Using VASP 6.6.1 with PBE, the search determines the biaxial strain in the (001) plane at which the in-plane stress of MnO2 (Pnma) equals -5.828 GPa, within a tolerance of 0.700 GPa. Runs are possible only at the following settings: -3, -1.5, +1.5 and +3 %.

The search begins at +1.5 %, where the calculation gives 4.670 GPa. It is known that more stretching needs more tensile stress. With the value so far too high, the workflow continues on the side this indicates and calculates -3 %, which yields -7.908 GPa. The runs at -3 % and +1.5 % fall on either side of the target, so -1.5 % is tried between them, giving -4.259 GPa. The settings -3 % and -1.5 % are neighbours among those available, and the target of -5.828 GPa lies between their results, yet neither result falls within the tolerance. The closest is -1.5 %, with -4.259 GPa. A straight line between the two results reaches the target at about -2.1 %.